**Sc2GeTe2Se2 (Imm2): adjusting the biaxial strain in the (001) plane to reach a given minimum direct gap**

In this exercise we ask at which biaxial strain in the (001) plane the minimum direct gap of Sc2GeTe2Se2 (Imm2) reaches 0.34 eV, within 0.01 eV. We answer the question with r2SCAN calculations in GPAW. All calculations start from structures that were relaxed with LDA in a previous step. You are limited to the settings -3, -2, -1 and 0 %, and no runs can be made at values in between.

A first run at 0 % gives a value of 0.53 eV. Since the first run already sat at an end of the range and came out too high, the search can only move the other way. -1 % gives 0.47 eV.

The linear estimate based on the last two runs is about -3.2 %. Since -3 % is the nearest setting we have, we run there and find 0.34 eV. This meets the target of 0.34 eV within the tolerance, and the search is complete.